The task is to find the biaxial strain in the (0001) plane at which LiVF3 (R-3) has a density of 3.77 g/cm³. A deviation of 0.01 g/cm³ is allowed. Each run uses PBEsol in Quantum ESPRESSO. Settings in between cannot be run. The allowed settings are -4.5, -3, -1.5 and 0 %.

We start at -1.5 %. The result is 3.84 g/cm³.

So far the result is too high. Since stretching a crystal usually lowers its density, we move to 0 %. The result is 3.77 g/cm³. This result matches 3.77 g/cm³ within the tolerance. So the search is complete.